**Screening crystals that contain titanium by mean nearest-neighbour distance**

One candidate at a time, calculations with HISS in the unnamed plane-wave code determine the mean nearest-neighbour distance until one of 13 crystals that contain titanium gives 2.584 Å within 0.030 Å.

The following table lists the mean atomic mass of each candidate, which is already known.

\begin{tabular}{lrr}
\hline
candidate & structure & mean atomic mass (u) \\
\hline
TiTaSi & P-62m & 86 \\
TiS & NiAs type & 40 \\
ZrTiV2O8 & P1 & 31 \\
Ti3PO2 & P-3m1 & 34 \\
TiB & I4\_1/amd & 29 \\
TiSn & NiAs type & 83 \\
Ti2Al & P6\_3/mmc & 41 \\
Ti2TaC3 & Immm & 52 \\
ZrHfTiAlN & Amm2 & 72 \\
TiZn2GeO6 & R3 & 35 \\
HfTiSi3Ge & C2 & 64 \\
Ti2NiPtGe2 & P-4m2 & 82 \\
TiMnIrGe & F-43m & 92 \\
\hline
\end{tabular}

Among crystals that contain titanium, a higher mean atomic mass mostly goes with a larger mean nearest-neighbour distance, according to earlier results. The search uses this to choose candidates. ZrTiV2O8 comes first and gives 1.835 Å. Since the value lies below the target, the search picks TiMnIrGe, whose mean atomic mass of 92 u is higher. It gives 2.573 Å. With this match, the search concludes after two runs.